**Target density of Ge2SnPb (Pmm2): scan over biaxial strain in the (100) plane**

Calculations with PET-OMAD-S in UPET were run for Ge2SnPb (Pmm2) to find the biaxial strain in the (100) plane giving a density of 6.67 g/cm³, within 0.01 g/cm³. Only the settings -2.4, -1.6, -0.8 and 0 % were accessible to the calculations.

A first run was made at -1.6 %. It gave 6.62 g/cm³. The value at that point was too low. Since stretching a crystal usually lowers its density, the next run used -2.4 %, which gave 6.67 g/cm³. The value fell within the tolerance around the target of 6.67 g/cm³, which ended the search.